Screening crystals of space group Cm by Debye temperature

Calculations with PET-MAD-S 1.6 in UPET are run on 11 crystals of space group Cm, one after the other, until one has a Debye temperature of 204 K within 20 K. For each candidate, the volume per atom from earlier calculations is shown in the table.

```
candidate	volume per atom (Å³)
Al2Ga3InN6	11.695
GePb2C	24.454
AlGa5As3P3	21.530
Na2LiSc3N3Cl3	15.485
AlGaInAs3	24.578
Sn8Pb2Te5Se5	30.840
Al2Ga2P3N	17.515
Sr2Pb2Bi3Cl3	34.102
Al2GaIn2N5	12.467
GeSnTeSe	28.442
TaW3C2N2	10.506
```

Earlier results for crystals of space group Cm show that those with a larger volume per atom mostly have a lower Debye temperature. This guides the choice. Al2Ga2P3N is calculated first. The Debye temperature is 531 K. The value is above the target, so we pick a larger volume per atom. Sn8Pb2Te5Se5 has 30.840 Å³ and gives 179 K. From a straight line through the last two points, the target lies near a volume per atom of 29.894 Å³. We take GeSnTeSe, at 28.442 Å³, and get 189 K. This meets the target of 204 K. The search ends here.